# Setting the minimum direct gap of AlGaIn2O6 (P-6m2) through the choice of strain along [11-20] under uniaxial stress

Calculations with LDA in VASP 6.6.1 determine at which strain along [11-20] under uniaxial stress the minimum direct gap of AlGaIn2O6 (P-6m2) reaches 2.41 eV within 0.01 eV. Runs exist for -3, -1.5, 0, +1.5 and +3 % and for no other setting.

We start at 0 %, which gives 2.38 eV. Too low, but with one run the direction is unknown. A second run at −3 % gives 2.44 eV.

A straight line through the last two runs reaches the target at about −1.5 %. The nearest available setting, −1.5 %, gives 2.41 eV. This meets the target within tolerance, which ends the search.